**Looking through crystals of three elements for the maximum zone-centre phonon frequency without LO shift we are after**

The goal is a maximum zone-centre phonon frequency without LO shift of 615.09 cm⁻¹, within 30.00 cm⁻¹. The candidates are 12 crystals of three elements. We compute them one by one using AM05 in Quantum ESPRESSO 7.5.

The table below lists the mean nearest-neighbour distance for each candidate. These values come from earlier calculations.

\begin{tabular}{lr}
\hline
candidate & mean nearest-neighbour distance (Å) \\
\hline
Ba2PCl (R-3m) & 3.2147 \\
TiCO4 (F-43m) & 1.4482 \\
Cu2PbS2 (I4/mmm) & 2.5131 \\
GaInSb2 (P-4m2) & 2.7107 \\
CaCdPt2 (Heusler) & 2.8711 \\
CsNbO3 (P4mm) & 2.1114 \\
Sc2SeO2 (I4/mmm) & 2.2717 \\
BaGeO3 (Amm2) & 1.9647 \\
BaLiSb (P-6m2) & 3.0523 \\
GaAlSb2 (P-4m2) & 2.6572 \\
ZrCoAs (half-Heusler) & 2.4951 \\
ScNbO4 (P-4m2) & 2.0043 \\
\hline
\end{tabular}

Earlier results give us a hint for crystals of three elements. Those with a larger mean nearest-neighbour distance mostly have a lower maximum zone-centre phonon frequency without LO shift. We let this guide the choice. We calculate Ba2PCl first and get 221.99 cm⁻¹. Too low. We move to Cu2PbS2, whose mean nearest-neighbour distance is smaller at 2.5131 Å. That gives 290.60 cm⁻¹. Below target. We go to BaGeO3, with its smaller mean nearest-neighbour distance of 1.9647 Å, and get 719.53 cm⁻¹. Draw a straight line through the last two results. It puts the target at a mean nearest-neighbour distance of about 2.0982 Å. Of the crystals left, CsNbO3 comes nearest, at 2.1114 Å. It gives 852.36 cm⁻¹. That is a step back. CsNbO3 moved away from the target, against the trend. So the mean nearest-neighbour distance alone does not decide it. We need to come down, so we try a larger mean nearest-neighbour distance: ZrCoAs at 2.4951 Å, which gives 258.69 cm⁻¹. A linear estimate from the last two points says the mean nearest-neighbour distance should be about 2.2648 Å. The closest remaining candidate is Sc2SeO2, with 2.2717 Å. Its result is 596.67 cm⁻¹. That result falls inside the tolerance. The search ends here with this crystal, after six runs.